Finding a crystal of a chosen minimum direct gap among films with (10-11) faces

Among 12 films with (10-11) faces, one with a minimum direct gap of 0.6 eV, within 0.1 eV, is to be found. Candidates are calculated one at a time with r2SCAN in the unnamed plane-wave code. The candidates and their mean nearest-neighbour distance, taken from earlier calculations:

| candidate | crystal structure | film | mean nearest-neighbour distance (Å) |
|---|---|---|---|
| LiNbO3(10-11) | – | 9 Å, O at the surface | 1.8796 |
| BaCd2As2(10-11) | P-3m1 | 10.4 Å | 2.7910 |
| ScInO3(10-11) | R-3 | 13.2 Å | 2.0402 |
| Zr2Ge4SO11(10-11) | – | 12 Å, S at the surface | 1.8907 |
| SrMg2As2(10-11) | P-3m1 | 16.9 Å | 2.7542 |
| MgZn2N2(10-11) | P-3m1 | 5.1 Å | 2.0673 |
| TiZnO3(10-11) | R-3 | 12.5 Å | 1.8696 |
| Ca2SF2(10-11) | P-3m1 | 9.0 Å | 2.3027 |
| Li2Nb2SeO5(10-11) | – | 9 Å, Se at the surface | 1.9574 |
| Li2Nb2SO5(10-11) | – | 9 Å, S at the surface | 1.9422 |
| Hf2CN4(10-11) | P-3m1 | 5.7 Å | 1.7047 |
| KSbO3(10-11) | R-3 | 13.6 Å | 2.0920 |

Among films with (10-11) faces, a larger mean nearest-neighbour distance has mostly gone with a smaller minimum direct gap in earlier results. The choice is guided by this.

A first calculation, for Zr2Ge4SO11(10-11), gives 3.0 eV. The value lies above the target. A larger mean nearest-neighbour distance is therefore sought, and SrMg2As2(10-11), at 2.7542 Å, gives 2.1 eV. To bring the result down, BaCd2As2(10-11) is calculated next, with a larger mean nearest-neighbour distance of 2.7910 Å. It gives 0.7 eV. With this, a crystal matching the target of 0.6 eV is identified. The search ends here.